**A crystal with the wanted minimum direct gap among crystals that contain selenium**

Goal: find a crystal among 9 crystals that contain selenium with a minimum direct gap of 2.371 eV ± 0.070 eV. Each candidate gets its own GLLB-SC run in GPAW 26.7.0. The crystal structures were relaxed with PBEsol beforehand. Here is the known mean atomic mass for every candidate:

| candidate | structure | mean atomic mass (u) |
|---|---|---|
| MgCdTeSe | P3m1 | 85.8 |
| Pb4SeS3 | Pm | 125.5 |
| Cd3HgSeS3 | P3m1 | 89.1 |
| ZnCdSe2 | R3m | 83.9 |
| CaSe | rock salt | 59.5 |
| Ti3SnSe8 | P-4 | 74.5 |
| Cu2Se | R-3m | 68.7 |
| TaCu3Se3S | R3m | 80.1 |
| Mg3Zn3Se2S4 | Cm | 46.3 |

Past results on crystals that contain selenium point one way. A higher mean atomic mass usually comes with a smaller minimum direct gap, and that helps decide what to try. First candidate: Pb4SeS3. Its minimum direct gap comes out at 0.829 eV. That's too low, so next is a crystal with a lower mean atomic mass: Cd3HgSeS3, at 89.1 u. It gives 1.281 eV. The result is below the target, so the next candidate should have a lower mean atomic mass. Cu2Se has 68.7 u and comes out at 2.376 eV. This result fits, so this crystal is the answer and the search ends.